Calculations with PBEsol in VASP, performed for one candidate at a time, were used to find which of 12 point defects in crystals that contain tungsten has a defect formation energy of 3.3 eV, within 0.2 eV. Values of the maximum shift of a host atom from earlier calculations are available for all candidates and are collected in the table below.

```
candidate  crystal structure                                                                       defect  max. shift of a host atom (Å)
TaWMo2C4                P3m1                                                 Ta vacancy, cell of 31 atoms                           0.10
Ba2CaWO6                I4/m                                    O vacancy (6-fold site), cell of 29 atoms                           0.11
Ir3W                P6_3/mmc                                                  W vacancy, cell of 23 atoms                           0.04
ReWO6                 P4/mmm                                                 Re vacancy, cell of 31 atoms                           0.22
Ta2W2CN                 P2/m                                                  N vacancy, cell of 23 atoms                           0.04
TaWCN                   Pmm2                                            N-on-C antisite, cell of 32 atoms                           0.01
WSi2                  I4/mmm                                           Si-on-W antisite, cell of 27 atoms                           0.04
WMoSi3Ge                P4mm                                           W-on-Ge antisite, cell of 24 atoms                           0.03
Re3WB8                  Imm2                                    B vacancy (site 4 of 4), cell of 23 atoms                           0.07
TaWSiC                  C2/m  W-on-Si antisite, +1.2% biaxial strain in the (001) plane, cell of 24 atoms                           0.77
NiW                   P4/mmm                                                 Ni vacancy, cell of 31 atoms                           0.10
WMoC                    P3m1                                             W interstitial, cell of 28 atoms                           2.18
```

Earlier results for point defects in crystals that contain tungsten show that those with a larger maximum shift of a host atom mostly have a higher defect formation energy, and this trend guided the choice of candidates.

With the N vacancy in Ta2W2CN as the first candidate, the defect formation energy is 2.2 eV.

The result falls short of the target. Moving to a larger maximum shift of a host atom, we calculated the Re vacancy in ReWO6 (0.22 Å) and obtained 13.2 eV.

From the last two results, a straight line meets the target at a maximum shift of a host atom of roughly 0.06 Å. Among those left, the B vacancy in Re3WB8 is nearest with 0.07 Å, and its result is 3.3 eV.

Accordingly, this is the crystal being sought, found after three runs.